Using PBE0@PBE in GPAW, we calculate the minimum direct gap of ZnTe (wurtzite) at several values of the thickness of a film with (10-10) faces until it reaches 3.276 eV, within 0.030 eV. The geometries were taken from an earlier relaxation with PBEsol, a method different from the one used here. Calculations are available only at 3.7, 7.4, 11.1 and 14.8 Å, so the answer has to be chosen from among these settings.

The first run, at 3.7 Å, gives 3.786 eV.
We started at one end of the available settings, and the value there is too high. Only the settings on the opposite side can help, so the next run uses 11.1 Å and yields 3.269 eV.
The result agrees with 3.276 eV to within the tolerance, and no further runs are needed.